## The volume per atom of In4SbP3 (I-42m) versus the share of P replaced by As, and where it meets the target

The question is at which share of P replaced by As the volume per atom of In4SbP3 (I-42m) reaches 29.65 Å³, within 0.08 Å³. I answered it with calculations using GFN1-xTB in tblite 0.8.0. Runs were only possible at 0, 33.3, 66.7 and 100 %, so the answer is limited to those points.

I began at 66.7 % and got 29.09 Å³. To see which way to go from a value that is too low, a second run at 0 % is needed. It gives 28.13 Å³. Wrong direction. Going to the other side, at 100 %, gives 29.67 Å³. With that, the target is met within tolerance and no further runs are needed. Between the runs, an interpolation puts exactly 29.65 Å³ at roughly 98.9 %.